### Biaxial strain in the (001) plane needed for a chosen maximum atomic spin moment in TiCo8Mo3 (P-4m2)

The aim here is to find the biaxial strain in the (001) plane at which TiCo8Mo3 (P-4m2) has a maximum atomic spin moment of 0.580 μB, give or take 0.007 μB. Each run uses PBEsol in GPAW. For this, the options are -1, 0, +1 and +2 %, with nothing outside that list.

The first run, at 0 %, gives 0.534 μB. The result falls short of the target. To see which way to go, a second run at +2 % follows, giving 0.627 μB. A linear estimate from the last two runs points to about +1.0 %. The closest setting we can use is +1 %, and it gives 0.581 μB. That is within tolerance of the target, so the search stops here after three runs.